### A survey of crystals that contain platinum for a chosen shear modulus

Calculations with SevenNet-0 in SevenNet are used to identify which of 9 crystals that contain platinum reaches a shear modulus of 55 GPa, within 1 GPa, by taking the candidates one at a time.

The volume per atom of every candidate is already known from earlier calculations, as the following table shows.

```
candidate       structure  volume per atom (Å³)
Fe2PdPt              C2/m                  13.9
GaPt2Sb            Pmn2_1                  18.4
NiPtSi       half-Heusler                  14.2
Ti3Pt3Si2Ge           P-6                  15.5
Cr5Ni4Pt           P4/mmm                  11.8
Ni2Pt2RhRu             C2                  13.6
Li2PtC2             P-3m1                  14.3
Fe2NiPt              P3m1                  12.3
Mn2Ni3Pt3            P4mm                  13.1
```

The choice of candidates is guided by what earlier results show for crystals that contain platinum, namely that those with a larger volume per atom mostly have a lower shear modulus.

1. The first candidate is Ti3Pt3Si2Ge, and its shear modulus comes out as 31 GPa.
2. Since the value lies below the target, we turn to a crystal with a smaller volume per atom, namely Mn2Ni3Pt3 with 13.1 Å³, and obtain 55 GPa.

With that, the search is over, since this crystal matches the target within the tolerance after two runs.